**A screen of crystals of four elements by minimum optical phonon frequency**

Which of 12 crystals of four elements has a minimum optical phonon frequency of 56.65 cm⁻¹, within 2.00 cm⁻¹? The minimum optical phonon frequency was calculated for one candidate at a time with PET-OMat-S in UPET.

Values of the bulk modulus from earlier calculations are available for all candidates and are shown in the table.

| candidate | structure | bulk modulus (GPa) |
|---|---|---|
| ZrCu2PbSe4 | Pm | 59.70 |
| CoNiPt2Ge4 | Pm | 137.55 |
| Al6Co3Ni2Ag | P-3m1 | 145.97 |
| TiNb3Al2Rh6 | P-3m1 | 190.32 |
| Cd3TeSeS | Imm2 | 43.23 |
| LuFeCoO4 | R3m | 150.46 |
| NaZn2AlTe4 | I-42m | 33.58 |
| VCrMo4N6 | P3m1 | 314.76 |
| TiTaWC3 | I4mm | 317.16 |
| Ga3In4AsP6 | Cm | 62.52 |
| Ta2CrMoN4 | P3m1 | 212.08 |
| TiAlAgRu | I-4m2 | 155.28 |

Earlier results for crystals of four elements show that those with a higher bulk modulus mostly have a higher minimum optical phonon frequency. This tendency guides the choice of the next candidate.

For Cd3TeSeS, the first candidate, the calculated minimum optical phonon frequency is 35.43 cm⁻¹.

The next candidate is CoNiPt2Ge4, selected for its higher bulk modulus of 137.55 GPa, since the previous value was too low. Its result is 70.53 cm⁻¹.

The value lies above the target. Ga3In4AsP6, whose bulk modulus is lower at 62.52 GPa, is therefore calculated next and gives 57.30 cm⁻¹.

This crystal meets the target within the tolerance and is the one sought.